### GeS (Pnma): the strain along [001] under uniaxial stress required for a given volume per atom

The strain along [001] under uniaxial stress at which the volume per atom of GeS (Pnma) reaches 20.762 Å³, within 0.020 Å³, was determined by calculations with rev-vdW-DF2 in VASP. Only -2, -1, 0, +1 and +2 % are available as settings for these runs.

The first run, at 0 %, gave 20.821 Å³.

It is known that stretching a crystal usually gives it more volume. With the current value too high, the search was therefore moved to -2 %, where 20.619 Å³ was found.

A straight line through the last two runs reaches the target at about -0.6 %. The nearest available setting, -1 %, was run next and gave 20.722 Å³.

The search ended without a suitable setting. The results for -1 % and 0 %, which are neighbours among the available settings, enclose the target of 20.762 Å³, yet both lie outside the tolerance. -1 % comes closest, at 20.722 Å³, and linear interpolation between the two gives about -0.6 % for the target.